We sought the share of N replaced by As at which the mean nearest-neighbour distance of GaN (wurtzite) reaches 2.45 Å, within 0.03 Å, using PBEsol calculations in VASP. Within this study, runs can be made at 0, 33.3, 50, 83.3 and 100 % and at no other setting.

A first calculation at 83.3 % results in 2.24 Å.
The value falls short of the target, and with a single run the direction is unknown. At 100 %, a second calculation gives 2.45 Å.
This lies within the tolerance, and the search for 2.45 Å ended after two runs.